Goal: a maximum zone-centre phonon frequency without LO shift of 775.61 cm⁻¹ for GeC (P6_3mc), within 2.00 cm⁻¹, by varying the biaxial strain in the (0001) plane. All runs use r2SCAN in VASP. Each run must use one of the following settings: -2, -1, 0, +1 and +2 %.

The first run, at 0 %, gives 783.26 cm⁻¹. To find the direction from a result that is too high, a second run is made at -2 %, giving 800.85 cm⁻¹. Drawing a straight line through the last two runs puts the target at about +0.9 %. The run at +1 %, nearest to it, gives 776.00 cm⁻¹. This meets the target 775.61 cm⁻¹ within the tolerance. The search ends here, after three runs.